Which biaxial strain in the (0001) plane gives ZnSe (wurtzite) a strain normal to the plane of -1.1 %? The tolerance is 0.3 %. Runs with Stillinger-Weber in LAMMPS 22 Jul 2025 settle this. Each run must use one of the settings -3, -1.5, +1.5 and +3 %.

The search starts at -1.5 %. The value there is 1.3 %.

The result up to now is too high. The relevant fact is that a crystal that is stretched in a plane usually gets thinner across it. This points toward +1.5 %. At +1.5 % the value is -1.2 %. The result matches the target of -1.1 % within the tolerance. The search stops after two runs.